For Al3As2P (P3m1), the shear strain between [11-20] and [0001] is varied until the mean nearest-neighbour distance is within 0.001 Å of 2.425 Å. The runs use PBE in GPAW 26.7.0. Only the following settings can be computed: 0, +1.5, +3 and +4.5 %.

A first run at +1.5 % yields 2.430 Å. Too high so far. To find out which way to go, a second run is made at 0 %, with the result 2.433 Å.

From a straight line through the two latest points, the target lies at about +4.0 %. At +4.5 %, the nearest setting, the result is 2.425 Å. With this result the target of 2.425 Å is met within the tolerance, after three runs in total.